Using SIESTA with LDA, we determine the biaxial strain in the (001) plane at which the strain normal to the plane of ZnCd2HgS4 (Pm) comes to -1.9 %, allowing a tolerance of 0.3 %. Runs are limited to -3, -1.5, +1.5 and +3 %, and no intermediate settings are available.

The initial calculation at +3 % yields -3.3 %.

So far the value is too low. It is known that a crystal that is stretched in a plane usually gets thinner across it. The search therefore moves to -1.5 %, which gives 1.7 %.

A linear estimate from the last two results places the target near +1.7 %. We therefore run at +1.5 %, the closest available setting, and obtain -1.7 %.

With this, the target of -1.9 % is met within the tolerance, and the search stops here.